In this exercise, the band gap of 10 crystals of space group Pmm2 is calculated one candidate at a time, using HSEsol in the unnamed plane-wave code, until one comes within 0.10 eV of 2.91 eV. The crystal structures had been relaxed with PBE before these calculations were carried out.

The table below lists the mean atomic mass of each candidate, which is already known.

| candidate | mean atomic mass (u) |
|---|---|
| Zr11VO24 | 40 |
| TiSnPb2O6 | 68 |
| Zr2HfSiO8 | 43 |
| Zr2HfGeO8 | 47 |
| Zr2HfGeSe8 | 89 |
| Zr2HfGeS8 | 58 |
| SrHgPBr | 100 |
| Zr2HfTiO8 | 45 |
| TiSnPb2Se6 | 105 |
| Ba2HfTiO6 | 60 |

To guide the choice, we rely on earlier results for crystals of space group Pmm2: where the mean atomic mass is higher, the band gap is mostly smaller.

Our first candidate, Ba2HfTiO6, gives 3.90 eV.

This is too high, so the next candidate should have a higher mean atomic mass: TiSnPb2O6, with 68 u. It gives 3.01 eV.

That matches the target of 2.91 eV within the tolerance, and the search is complete after two runs.